Among 11 crystals that contain niobium, a crystal with a formation energy of -0.3101 eV/atom, within 0.0400 eV/atom, is sought. Candidates are calculated one after the other with PBE+D3(BJ) in GPAW.

The mean nearest-neighbour distance of each candidate, as known from earlier calculations, is listed in the following table.

```
candidate,mean nearest-neighbour distance (Å)
NbBiAs2Cl2 (P-6m2),2.8482
NbPtSe4 (C2/m),2.5572
NbWTe4 (Pmn2_1),2.7516
NbSe2 (R3m),2.5901
ScNbSe2S2 (C2/m),2.5168
TaNb3S8 (P-6m2),2.4659
NbPtS4 (P2/m),2.4248
TaNbSe2S2 (C2/m),2.5079
NbW2MoS8 (P-6m2),2.4189
HfNbSe4 (P2/m),2.6162
NbReTe2Se2 (P3m1),2.6137
```

Among crystals that contain niobium, a larger mean nearest-neighbour distance has mostly been found together with a higher formation energy in earlier results. The choice of the next candidate is guided by this.

A first calculation was made for TaNbSe2S2, giving -0.9839 eV/atom. Since the result was too low, NbWTe4 was chosen next for its larger mean nearest-neighbour distance of 2.7516 Å. A value of -0.2741 eV/atom was obtained. With this result, the crystal sought is identified, and the search is stopped.